A target maximum zone-centre phonon frequency without LO shift among crystals of space group P3m1

This search runs through 9 crystals of space group P3m1 one by one. It stops at a maximum zone-centre phonon frequency without LO shift of 835.78 cm⁻¹, within 20.00 cm⁻¹. All calculations use r2SCAN in VASP. The mean atomic mass of all candidates is already at hand:

| candidate | mean atomic mass (u) |
|---|---|
| TiWC | 81.24 |
| YAl2GaN4 | 33.58 |
| Ga2SbAs | 84.03 |
| GaAl3N4 | 25.84 |
| Ga2InSbP2 | 73.00 |
| Mg2HgSeS2 | 65.38 |
| AlGaBi2 | 128.67 |
| In2AsP | 83.88 |
| Hg4Te3Se | 158.02 |

Earlier results for crystals of space group P3m1 show a trend. Those with a higher mean atomic mass mostly have a lower maximum zone-centre phonon frequency without LO shift. This guides the choice.

The search starts with Ga2SbAs. The result is 252.69 cm⁻¹. That is too low. The next candidate has a lower mean atomic mass: GaAl3N4, at 25.84 u. It gives 835.08 cm⁻¹. This is the crystal sought. The search ends after two runs.